**Which of the crystals that contain copper reaches a given Fermi velocity**

Among 10 crystals that contain copper, the search looks for one with a Fermi velocity of 8.3 ×10⁵ m/s (within 0.3 ×10⁵ m/s). Each candidate is calculated separately with LDA in FLEUR. Before these calculations, all structures were relaxed with a different method, rev-vdW-DF2.

The search uses the mean atomic mass of each candidate, already known and given in this table.

```
candidate          mean atomic mass (u)
CuAgSn2 (P4mm)                      102
In2CuAg (P4mm)                      100
ZnCuO2 (P4mm)                        40
AlCuTe2 (Amm2)                       86
CuO (P4/nmm)                         40
CuO (wurtzite)                       40
AlCuSe2 (Amm2)                       62
Cu2SeS (P4mm)                        60
CuCl2 (R-3m)                         45
CuBr2 (CdI2 type)                    74
```

Earlier results for crystals that contain copper show that those with a higher mean atomic mass mostly have a higher Fermi velocity. This guides the choice of candidates.

For the first candidate, ZnCuO2, the calculation gives 5.2 ×10⁵ m/s. To bring the result up, the search picks a crystal with a higher mean atomic mass: AlCuSe2 (62 u). It gives 8.5 ×10⁵ m/s. With this result the search is complete. It took two runs in total.